**The density of crystals that contain sulfur: a search for a set value**

We look for a density of 5.82 g/cm³, within 0.09 g/cm³, among 15 crystals that contain sulfur. Each candidate is calculated separately. The method is PBEsol, the program GPAW. We start from the mean atomic mass, which is known for all candidates:

```
candidate	structure	mean atomic mass (u)
BaPdS2	Imma	77.0
Ge4TeS3	Pm-3m	64.3
MoPbS4	Cmmm	71.9
RbFeS2	C2/c	51.4
ZnCdHgS3	P3m1	79.1
Sn2SeS	Pmm2	87.1
CuBS2	I-42d	34.6
Cu3PS3	R3c	45.4
AlBiS3	R3c	66.4
Mg5HgTe2Se3S	Cm	70.5
ZnCu2SnSe3S	P1	72.5
MgPb2SeS2	I4/mmm	97.0
SrBiAsS6	P312	62.7
CdSnTeS	R3m	97.7
Mg2Cd6TeSe4S3	Cm	78.9
```

We choose the next candidate with a rule from earlier results. For crystals that contain sulfur, the density is mostly higher when the mean atomic mass is higher.

We start with ZnCu2SnSe3S. The result is 5.51 g/cm³.

This lies below the target. So we move to a higher mean atomic mass. Mg2Cd6TeSe4S3 has 78.9 u and gives 4.88 g/cm³.

The result for Mg2Cd6TeSe4S3 moved away from the target, against the rule of thumb. So the mean atomic mass is not all that counts. We continue the search. Since the value fell short of the target, the next candidate was chosen with a higher mean atomic mass. The calculation for MgPb2SeS2 (97.0 u) yielded 6.70 g/cm³.

The straight line through the last two results reaches the target at a mean atomic mass of about 88.2 u, and Sn2SeS (87.1 u) is closest among those left. It gives 5.76 g/cm³.

The result is close enough to 5.82 g/cm³, and the search stops here.